Minimum optical phonon frequency among crystals of three elements

The target is a minimum optical phonon frequency of 180 cm⁻¹, within 6 cm⁻¹. The candidates are 14 crystals of three elements. They are calculated one after the other with PET-OMat-S in UPET 0.3.1. The table lists the bulk modulus of each candidate from earlier calculations.

| candidate | bulk modulus (GPa) |
|---|---|
| GdGa2Ni (Cmmm) | 88 |
| Ga2InBi3 (I-4m2) | 33 |
| Fe3NiB4 (Pm) | 258 |
| ZrVN2 (P-6m2) | 252 |
| Mn2FeCo (Pmm2) | 180 |
| Sc7GaN8 (C2/m) | 194 |
| Si6Ge5Sn (P3m1) | 68 |
| GaAlSb2 (P2/m) | 43 |
| NaSmS2 (P4/mmm) | 60 |
| Li2GaNi3 (R-3m) | 96 |
| Ru4SbP (P4mm) | 191 |
| NbCo2Mo (Cmmm) | 217 |
| HfW2Si6 (C2/m) | 172 |
| AlCo5Ag6 (P3m1) | 115 |

Among crystals of three elements, those with a higher bulk modulus mostly have a higher minimum optical phonon frequency. We use this trend to choose the next candidate. First comes Mn2FeCo. The calculated minimum optical phonon frequency is 153 cm⁻¹. Since the result is too low, the next choice is NbCo2Mo, with a higher bulk modulus of 217 GPa. The calculation gives 65 cm⁻¹. NbCo2Mo does not follow the rule of thumb. Its result lies further from the target. The bulk modulus is clearly not the only factor, and the search goes on. Since the result is too low, the next choice is Fe3NiB4, with a higher bulk modulus of 258 GPa. The calculation gives 193 cm⁻¹. By a linear estimate, the target corresponds to a bulk modulus of about 254 GPa. Among those left, ZrVN2 (252 GPa) is closest. The calculation gives 181 cm⁻¹. This crystal meets the target. No further candidates are needed.